Ta2O5 (C2/c): finding the pressure that gives a chosen lattice parameter c

Which pressure brings the lattice parameter c of Ta2O5 (C2/c) to 5.450 Å, within 0.006 Å? Calculations with PBEsol, carried out in VASP 6.6.1, settle this. Runs are possible at 0, 3, 6 and 9 GPa and at no other setting.

We begin at 0 GPa. The result is 5.528 Å. At this stage the value is too high. Because pressure usually shortens the lattice parameters, the search moves to 6 GPa. The result is 5.451 Å. With this result the target is met within the tolerance. In total the search took two runs.